Shear modulus as a selection criterion for crystals of space group R3

Candidates are drawn from 9 crystals of space group R3, and for each in turn the shear modulus is calculated with LDA in CP2K 2026.2. The aim is a value of 50.01 GPa, within 3.00 GPa.

Values of the formation energy from earlier calculations are given for each candidate in the table below.

| candidate | formation energy (eV/atom) |
|---|---|
| TiCd2SnO6 | -2.048 |
| LaAsI6 | -1.238 |
| ScGaIn2O6 | -2.383 |
| SbAsI6 | -0.672 |
| YBiI6 | -1.341 |
| Mg2TiSiO6 | -3.103 |
| CdBiO3 | -1.088 |
| MgTi2GeO6 | -2.831 |
| AlGaIn2S6 | -0.818 |

In earlier results for crystals of space group R3, those with a higher formation energy have mostly shown a lower shear modulus. The search makes use of this.

SbAsI6 is taken first. Its shear modulus is 8.90 GPa.

With the result below the target, TiCd2SnO6 follows, having a formation energy of -2.048 eV/atom, which is lower. Its result is 50.11 GPa.

With the target of 50.01 GPa met within the tolerance, the search ends here, after two runs, with this crystal.